Biaxial strain in the (001) plane as a control on the density of TiSi2O6 (C2)

We sought the biaxial strain in the (001) plane at which the density of TiSi2O6 (C2) reached 2.623 g/cm³ to within 0.008 g/cm³, using rigid-ion Morse calculations in LAMMPS 22 Jul 2025. The available runs covered -2.4, -1.6, -0.8 and 0 % and no other settings.

Starting at −2.4 %, we obtained 2.687 g/cm³. The value was too high. Since stretching a crystal usually lowers its density, the next run used −0.8 %, which gave 2.609 g/cm³. The results at −2.4 % and −0.8 % bracketed the target. A run at −1.6 %, between the two, gave 2.648 g/cm³. No available setting reached the target of 2.623 g/cm³ within the tolerance. It lay between the results for the neighbouring settings −1.6 % and −0.8 %, of which −0.8 % was closer at 2.609 g/cm³. Drawing a straight line between the two gave about −1.09 %.